For AlCuO2 (P6_3/mmc), which biaxial strain in the (10-10) plane gives a band gap of 3.28 eV, within 0.02 eV? We answer this with calculations in the unnamed plane-wave code, using HSE06. Only the settings -0.8, 0, +0.8 and +1.6 % are available for calculation.

At 0 %, the starting point, the result is 3.48 eV.

That is too high, and one run does not show which way to go, so a second run is made at -0.8 %. It gives 3.58 eV.

From the last two runs, a linear estimate places the target near +1.60 %. The run at +1.6 %, the nearest available, yields 3.28 eV.

That is close enough to the target to count, and the search ends here.

All of the runs set out above are collected in the following table, in the order in which they were made.

```
strain (%)  band gap (eV)
0                    3.48
-0.8                 3.58
1.6                  3.28
```